Dependence of the minimum direct gap of W2Mo2SeS7 (P3m1) on biaxial strain in the (0001) plane

Calculations with PBE+D3(BJ) in GPAW are used to find the biaxial strain in the (0001) plane that gives W2Mo2SeS7 (P3m1) a minimum direct gap of 1.18 eV, with a tolerance of 0.03 eV. Runs are available at -2, -1, 0, +1 and +2 % and at no intermediate or further settings.

A first run at 0 % results in 1.05 eV. This is too low. Since one run does not show which direction to go, a second run is made at +2 %. It gives 0.81 eV. A linear estimate based on the last two runs gives -1.1 %. This is rounded to the nearest available setting, -1 %, which gives 1.18 eV. The result is within the tolerance, which ends the search. In total, three runs were needed.